## Search for an electron affinity target among sheets that contain selenium

Among 8 sheets that contain selenium, a crystal is sought whose electron affinity is 4.6 eV ± 0.1 eV. Candidates are calculated one by one with HSE06@PBE in GPAW. The atomic positions and cell shapes come from an earlier relaxation with PBE+D3(BJ). The table lists the band gap of each candidate as obtained in earlier calculations.

| candidate | form | band gap (eV) |
|---|---|---|
| Bi2Se3 | 2 layers | 0.852 |
| ZnCd3Se4 | 3 layers | 1.905 |
| HfPtSe4 | 2 layers | 0.979 |
| ZnSe | single layer | 3.376 |
| NbSeSBr2 | single layer | 2.328 |
| GaSe | turned 180°, Se over Se | 2.453 |
| InBi2SbTe3Se3 | 2 layers | 0.740 |
| HfSn2Se6 | 2 layers | 0.910 |

Earlier results for sheets that contain selenium show that those with a larger band gap mostly have a smaller electron affinity. This guides the choice of the next candidate. Starting with NbSeSBr2, the calculated electron affinity is 3.2 eV. Since the value lies below the target, Bi2Se3 is chosen for its smaller band gap of 0.852 eV. It yields 4.9 eV. A linear estimate gives about 1.112 eV for the band gap required. Among the candidates not yet calculated, HfPtSe4 is closest at 0.979 eV. Its result is 4.6 eV. With this result the crystal matches the target of 4.6 eV within the tolerance, and the search stops.